# Finding the pressure that gives ZnTe (P6_3mc) a target band gap

Question: at which pressure does the band gap of ZnTe (P6_3mc) reach 1.592 eV, within 0.020 eV? Calculations with PBEsol in VASP answer it. Runs are available only at 0, 2, 4 and 6 GPa.

First run: 0 GPa, giving 1.245 eV.

Since the first value was too low and came from an end setting, the search can only move one way. It moves to 2 GPa, which gives 1.422 eV.

A linear estimate from the last two runs puts the target at about 3.9 GPa. The next run is at 4 GPa, the nearest setting. Result: 1.581 eV.

That is close enough to 1.592 eV. Search done after three runs.

All runs are listed below in the order in which they were made.

```
pressure (GPa)	band gap (eV)
0	1.245
2	1.422
4	1.581
```